The target is an in-plane stress of −4.292 GPa ± 0.400 GPa for InCuO2 (R-3m). The required biaxial strain in the (10-10) plane is found from PBE runs in VASP 6.6.1. Calculations are available only at -1.6, -0.8, +0.8 and +1.6 %.

We begin at −0.8 % and obtain −2.007 GPa. The result so far is too high. Given that more stretching needs more tensile stress, −1.6 % is run next and yields −4.122 GPa. With this result within tolerance, the search for −4.292 GPa ends.